Question: which of 9 crystals that contain rhenium has a minimum direct gap of 0.7 eV, within 0.1 eV? The minimum direct gap is calculated with PBE in CP2K, one candidate at a time. Known mean nearest-neighbour distances of the candidates, from earlier calculations:

```
candidate  structure  mean nearest-neighbour distance (Å)
LiRePb2O6      Fm-3m                                 2.10
Ca2LiReO6      Fm-3m                                 2.06
Sr3ReH7     P6_3/mmc                                 2.05
Sr2LiReO6      Fm-3m                                 2.09
Ca3ReH7     P6_3/mmc                                 1.98
Ba3ReH7     P6_3/mmc                                 2.13
CsReO4      I4_1/amd                                 1.98
CsReSe4     I4_1/amd                                 2.59
Mg3ReH7     P6_3/mmc                                 1.85
```

Earlier results for crystals that contain rhenium show that those with a larger mean nearest-neighbour distance mostly have a smaller minimum direct gap. This guides the choice.

For Mg3ReH7, the first candidate, the minimum direct gap is 2.9 eV.

Too high, so next a crystal with a larger mean nearest-neighbour distance: Ba3ReH7, at 2.13 Å. It gives 0.6 eV.

The search is over: this is the crystal sought. Total: two runs.